We want the biaxial strain in the (001) plane at which Ba2ZrTiO6 (P4mm) has a minimum direct gap of 2.413 eV, to within 0.008 eV. The runs use PBE in ABINIT. The available settings are -2, -1, 0, +1 and +2 %. There are no runs at any other setting.

The first calculation, at −1 %, yields 2.438 eV. −2 % next, since the result is too high and a single run shows no direction. It gives 2.480 eV.

A straight line through the last two runs reaches the target at about −0.4 %. The nearest available setting is 0 %, which gives 2.398 eV. The search ends without a match. The target of 2.413 eV falls between the results for −1 % and 0 %, which are neighbours, but both miss the tolerance. 0 % comes closest with 2.398 eV. Interpolating linearly gives about −0.4 % for the target.